## The density of TiNi9Mo2 (R3m) as a function of strain along [0001] under uniaxial stress

The question considered here is the strain along [0001] under uniaxial stress at which TiNi9Mo2 (R3m) attains a density of 9.329 g/cm³, with a tolerance of 0.005 g/cm³. Calculations with PBEsol, carried out in VASP, are used to answer it. Calculations are available only at -1, -0.5, 0, +0.5 and +1 %.

The search begins at 0 %, where the result is 9.305 g/cm³. Because stretching a crystal usually lowers its density, a value that is too low points to -0.5 % as the next setting. This run gives 9.328 g/cm³. This is within the tolerance of the target, and the search ends here.